Here 12 crystals that contain lead are searched for a Young's modulus of 75.22 GPa, within 4.00 GPa. SevenNet-l3i5 runs in SevenNet 0.13.0 take them one after another. Below, the formation energy of each candidate, taken from earlier calculations.

| candidate | formation energy (eV/atom) |
|---|---|
| SrZr2PbO6 (Pmm2) | -2.8146 |
| ZrHfPb2O6 (Cm) | -2.5034 |
| MgCdPb2Sb4 (I-4) | -0.0341 |
| SrTi2PbO6 (Pmm2) | -2.7298 |
| HfTiPb2O6 (P4mm) | -2.4427 |
| Pb3TeSeS (P3m1) | -0.5007 |
| CdPbF4 (P4/mmm) | -2.3152 |
| HfTi2Pb3O9 (Pmm2) | -2.3970 |
| GePb5Se2S4 (C2/m) | -0.4721 |
| Sr2TiPbO6 (P4/mmm) | -2.3437 |
| TaPb2BiS6 (C2/m) | -0.5601 |
| Sn3PbSeS3 (Immm) | -0.4425 |

Earlier results for crystals that contain lead show that a higher formation energy mostly goes with a lower Young's modulus. This guides the choice.

1. First up: SrTi2PbO6. Result: 88.58 GPa.
2. Too high. A crystal with a higher formation energy comes next: HfTiPb2O6, at -2.4427 eV/atom. It gives 107.91 GPa.
3. Formation energy pointed one way, but the result for HfTiPb2O6 went the other. The rule of thumb has limits. To bring the value down, the next candidate has a higher formation energy: CdPbF4 (-2.3152 eV/atom). It returns 57.32 GPa.
4. Too low. A crystal with a lower formation energy comes next: HfTi2Pb3O9, at -2.3970 eV/atom. It gives 75.05 GPa.

With this result, the crystal sought is identified.